Selection among films that contain oxygen by ionisation energy

One of 12 films that contain oxygen is to be identified whose ionisation energy comes to 7.78 eV, within 0.10 eV. The candidates are calculated in turn with PBEsol in VASP.

The mean nearest-neighbour distance of each candidate is known from earlier calculations and is listed in the following table.

| candidate | crystal structure | film | mean nearest-neighbour distance (Å) |
|---|---|---|---|
| LaCuSO(100) | P4/nmm | 3.9 Å | 2.265 |
| MgCd3O4(010) | Amm2 | 12.9 Å | 2.056 |
| ZnCdSnO4(010) | – | 10 Å, Zn at the surface | 2.039 |
| Mg4ZnO5(001) | Immm | 7.5 Å | 2.033 |
| Y2HfGeO7(010) | Cm | 13.9 Å | 1.906 |
| Mg2CdO3(100) | C2/m | 19.8 Å | 2.124 |
| Sc2O3(0001) | – | 7 Å, O at the surface | 2.024 |
| TiSiO4(010) | Cmmm | 6.3 Å | 1.785 |
| Ba2YNbO6(110) | – | 9 Å, O at the surface | 2.142 |
| TeO2(001) | P4_32_12 | 11.2 Å | 1.901 |
| LaYO3(010) | – | 8 Å, La at the surface | 2.212 |
| BaSnO2(010) | P2_1/c | 10.9 Å | 2.203 |

Among films that contain oxygen, a larger mean nearest-neighbour distance has mostly gone with a lower ionisation energy in earlier results, and the choice is made accordingly.

1. The search begins with Mg4ZnO5(001). Its ionisation energy is 4.59 eV.
2. Being below the target, the result points to a crystal with a smaller mean nearest-neighbour distance. For TiSiO4(010), with 1.785 Å, the calculation gives 7.78 eV.

Since this crystal matches the target of 7.78 eV, the search concludes with it.